Goal: a density of 7.07 g/cm³, within 0.20 g/cm³, among 9 crystals of space group R-3. Method: revTPSS in VASP, applied to one candidate after another. For each candidate, the mean atomic mass is already known:

| candidate | mean atomic mass (u) |
|---|---|
| LiBiO3 | 52.78 |
| YScB2S6 | 34.78 |
| LiPtF6 | 39.50 |
| ScInB2S6 | 37.38 |
| LiTaO3 | 47.18 |
| Li2TaVO6 | 34.18 |
| AlGaF6 | 26.34 |
| Li2TaAsO6 | 36.57 |
| Li2TaNbO6 | 38.37 |

Earlier results for crystals of space group R-3 show a trend. Those with a higher mean atomic mass mostly have a higher density. We use this to guide the choice.

First candidate: LiPtF6, with a density of 5.15 g/cm³. We are below the target. We pick a crystal with a higher mean atomic mass. That is LiTaO3, with 47.18 u, and it gives 6.95 g/cm³. This is the crystal we wanted. No further candidates are needed.